The runs below search 10 crystals that contain vanadium for one with a minimum direct gap of 0.737 eV, within 0.070 eV. Candidates are taken in turn, and each is calculated with r2SCAN+rVV10 in VASP. The calculations start from crystal structures that had previously been relaxed with PBE+D3(BJ). The known mean atomic masses of the candidates are given in the table that follows.

| candidate | structure | mean atomic mass (u) |
|---|---|---|
| LuVAs2Cl2 | Pm | 74.44 |
| LaVAs2Cl2 | Pm | 68.43 |
| TaVSe5 | Pm | 89.54 |
| YVBr2N2 | R3m | 54.61 |
| ScVAs2Cl2 | Pm | 52.77 |
| V2O5 | P2_1/m | 25.98 |
| VAsO5 | Pmn2_1 | 29.41 |
| TaVMo2O11 | R3m | 39.99 |
| V2O5 | P-1 | 25.98 |
| TaVO5 | P2_1/m | 44.56 |

For crystals that contain vanadium, earlier results show that the mean atomic mass and the minimum direct gap mostly move in opposite directions, with a higher mean atomic mass usually meaning a smaller minimum direct gap. This pattern guided which candidates were tried.

The first candidate is V2O5 (P-1), which gives 2.208 eV. The result is too high. A crystal with a higher mean atomic mass is chosen next, namely LaVAs2Cl2, with 68.43 u, and the calculation gives 0.808 eV. A linear estimate from the last two results suggests a mean atomic mass of about 70.58 u. Among the crystals not yet calculated, LuVAs2Cl2 is the closest, at 74.44 u, and its result is 0.698 eV. This crystal is therefore the one the search was looking for, found after three runs.